Matching a desired minimum direct gap across crystals that contain selenium

Among 9 crystals that contain selenium, we searched for one with a minimum direct gap of 0.39 eV, within 0.06 eV, calculating one candidate at a time with VASP 6.6.1 at the optPBE-vdW level.

For every candidate, the mean atomic mass was available beforehand and is given below.

| candidate | structure | mean atomic mass (u) |
|---|---|---|
| Zr3SeS5 | R3 | 57 |
| MgCuAgSiSe4 | I-4 | 67 |
| Pb3Te2Se | P-3m1 | 159 |
| ZnCuAgSiSe4 | I-4 | 73 |
| Zn3Be2Se4S | I-4m2 | 56 |
| PdSe2 | P2_1/c | 88 |
| ZnAlPSe | R3m | 51 |
| MgCdSe2 | R3m | 74 |
| Sc2TeSe2 | R3m | 75 |

In earlier results for crystals that contain selenium, crystals with a higher mean atomic mass mostly had a smaller minimum direct gap, which guides the selection here.

For the first candidate, ZnCuAgSiSe4, the calculation gives 0.15 eV.

The value lies below the target, and the next candidate, Zr3SeS5, has a lower mean atomic mass of 57 u. It yields 1.31 eV.

On a linear estimate, the target should be met at a mean atomic mass near 70 u. MgCuAgSiSe4, with a mean atomic mass of 67 u, is the nearest of the remaining crystals and gives 0.56 eV.

The search therefore concludes without finding a suitable crystal. According to the guiding rule and the values obtained so far, the mean atomic mass of the wanted crystal should lie between 67 u and 73 u, but every untried candidate lies outside this window. The nearest value, 0.56 eV, was found for MgCuAgSiSe4.